### Effect of biaxial strain in the (001) plane on the volume per atom of TiW6 (Fmmm)

The biaxial strain in the (001) plane at which TiW6 (Fmmm) attains a volume per atom of 15.9 Å³, within 0.1 Å³, is sought through calculations with PET-OMAD-S in UPET 0.3.1. The computed data cover only the settings -1.2, 0, +1.2 and +2.4 %.

A first calculation at −1.2 % yields 15.5 Å³.

It is known that stretching a crystal usually gives it more volume. As the value obtained so far is too low, 0 % is chosen next and yields 15.7 Å³.

By a straight line through the two latest runs, the target lies at about +1.2 %, so +1.2 % is next, giving 15.9 Å³.

This is within the tolerance of the target, and the search ends.

The runs described above are listed below in the order performed.

\begin{tabular}{lr}
\hline
strain (\%) & volume per atom (Å³) \\
\hline
-1.2 & 15.5 \\
0 & 15.7 \\
1.2 & 15.9 \\
\hline
\end{tabular}